# Crystals that contain aluminium screened for shear modulus

I used PET-OMat-S in UPET to find which of 12 crystals that contain aluminium reaches a shear modulus of 93 GPa. The tolerance was 3 GPa, and each run covered one candidate. From earlier calculations we have the formation energy for each candidate:

| candidate | structure | formation energy (eV/atom) |
|---|---|---|
| Sc2Al2GaInN6 | P1 | -0.932 |
| Y4Sc3AlN8 | P2/m | -1.674 |
| Al3RhN | Pm-3m | -0.496 |
| Al4CuRh5 | P4/mmm | -0.877 |
| Al3In2Sb3As2 | Cm | -0.208 |
| Al4SbAsP2 | Amm2 | -0.420 |
| Mn4Al5Co | P4/mmm | -0.357 |
| Li2AlGaTe4 | I-4 | -0.684 |
| Al2Cu2Ag | R-3m | -0.038 |
| AlCuAg | P3m1 | -0.018 |
| Al2Ni7Si2 | P-6m2 | -0.471 |
| AlCo2Mo | Heusler | -0.199 |

The choice was guided by earlier results for crystals that contain aluminium. In those, a higher formation energy mostly came with a lower shear modulus.

I started with AlCuAg, which gives 32 GPa. The value is too low. Next came Sc2Al2GaInN6, with a lower formation energy of -0.932 eV/atom. That gives 101 GPa. The last two results, on a straight line, reach the target at a formation energy near -0.826 eV/atom. Among the candidates left, Al4CuRh5 is nearest with -0.877 eV/atom. It comes out at 96 GPa. So this is the crystal that meets 93 GPa.